## Selecting among crystals that contain germanium by band gap

Among 8 crystals that contain germanium, we look for one with a band gap of 1.56 eV, to within 0.08 eV. Candidates are calculated one after another with PBE0 in the unnamed plane-wave code. The mean atomic mass of each candidate is already known and is listed below.

```
candidate        mean atomic mass (u)
CdGeAs2 (I-42d)                 83.72
GeS2 (I-42d)                    45.58
GeTe (R3m)                     100.11
GaGeTe (R-3m)                   89.98
Si5Ge (P3m1)                    35.51
SiGe (wurtzite)                 50.36
GeSe2 (I-42d)                   76.86
GeS2 (P4_2/nmc)                 45.58
```

Earlier results hold a useful trend for crystals that contain germanium. Their band gaps mostly fall as their mean atomic masses rise, so a higher mean atomic mass points to a smaller band gap, and this guides the choice.

1. For the first candidate, GeS2 (I-42d), the result is 4.49 eV.
2. Above the target: the next choice is GeTe, with a higher mean atomic mass of 100.11 u, giving 1.25 eV.
3. A straight line through the last two results puts the target at a mean atomic mass of about 94.89 u. Of the remaining candidates, GaGeTe comes nearest, at 89.98 u, and gives 1.52 eV.

This crystal is the one sought, and the search ends.